For C (diamond), the question was which share of C replaced by Si would bring the volume per atom to 9.9 Å³, within 0.7 Å³. Runs with PET-OMAD-S in UPET 0.3.1 were made to settle it. Only 0, 25, 50, 87.5 and 100 % were open to calculation, so the answer had to be chosen from among these values.

The search started with a run at 0 %, which gave 5.6 Å³. With the first run at the end of the available range and its result too low, every remaining candidate lay on one side. We took 25 % next and obtained 7.9 Å³. Treating the last two results as lying on a straight line gave an estimate of about 47 %, so the next run was made at 50 %, yielding 10.3 Å³. The result was close enough to 9.9 Å³, within the tolerance, and the search stopped here.